## Searching among films that contain aluminium for a crystal with a chosen ionisation energy

The question here is which of 9 films that contain aluminium has an ionisation energy of 5.72 eV, within 0.09 eV. The ionisation energy is calculated for one candidate at a time with HSE06@PBE in GPAW. The geometries entering the workflow had already been relaxed using PBE, not the method of the property calculations. The table below lists the band gap of each candidate, as known from earlier calculations.

```json
[
  {"candidate": "Al2InAsP2(010)", "crystal structure": "–", "film": "12 Å, As at the surface", "band gap (eV)": 1.672},
  {"candidate": "AlGa3AsP3(010)", "crystal structure": "Cm", "film": "7.9 Å", "band gap (eV)": 1.955},
  {"candidate": "AlIn2As2P(010)", "crystal structure": "Cm", "film": "8.4 Å", "band gap (eV)": 1.867},
  {"candidate": "AlH3(11-20)", "crystal structure": "R-3c", "film": "6.7 Å", "band gap (eV)": 3.336},
  {"candidate": "Al3As2N(100)", "crystal structure": "I-4m2", "film": "9.4 Å", "band gap (eV)": 1.181},
  {"candidate": "Al2O3(001)", "crystal structure": "C2/m", "film": "5.5 Å", "band gap (eV)": 4.740},
  {"candidate": "NaLiAl2S4(11-20)", "crystal structure": "P3m1", "film": "9.6 Å", "band gap (eV)": 3.397},
  {"candidate": "AlGaInP3(11-20)", "crystal structure": "P3m1", "film": "8.0 Å", "band gap (eV)": 2.093},
  {"candidate": "AlGaTeO6(100)", "crystal structure": "P-42_1m", "film": "6.9 Å", "band gap (eV)": 2.758}
]
```

Among films that contain aluminium, earlier results show that those with a larger band gap mostly have a higher ionisation energy. This guides the choice of the next candidate.

The first calculation, for NaLiAl2S4(11-20), yields 6.54 eV. Since the result lies above the target, a crystal with a smaller band gap is taken next: AlGaTeO6(100), at 2.758 eV, which gives 9.10 eV. Contrary to the rule of thumb, AlGaTeO6(100) lands further from the target, so the band gap cannot be the only factor. The search goes on. With the last result too high, Al3As2N(100) is chosen next for its smaller band gap of 1.181 eV. Its calculation gives 5.14 eV. Drawing a straight line through the two most recent results places the target near a band gap of 1.412 eV. The nearest remaining crystal is Al2InAsP2(010), at 1.672 eV, which yields 5.71 eV. This crystal is therefore the one the search was looking for, and the search ends after four runs.